Finding the biaxial strain in the (001) plane at which CsSnBr3 (cubic perovskite) reaches a set minimum direct gap

The task is to find the biaxial strain in the (001) plane at which CsSnBr3 (cubic perovskite) has a minimum direct gap of 0.393 eV, to within 0.010 eV. I use PBE+D3(BJ) in GPAW for the runs. For the structures, I used the result of a relaxation with PBEsol done before these runs. Only the following settings can be used for a run: 0, +0.8, +1.6 and +2.4 %.

Starting at +1.6 %, I get 0.421 eV. The value is above the target. With a single run I cannot tell which direction lowers it, so I try 0 % next and get 0.322 eV. The straight line through the last two results crosses the target at about +1.15 %. At the nearest setting, +0.8 %, I get 0.373 eV. The search ends without a match. The target of 0.393 eV lies between the results for +0.8 % and +1.6 %, two neighbouring settings, but neither result is within the tolerance. The closest is +0.8 %, with 0.373 eV. A straight line between the two results reaches the target at about +1.13 %.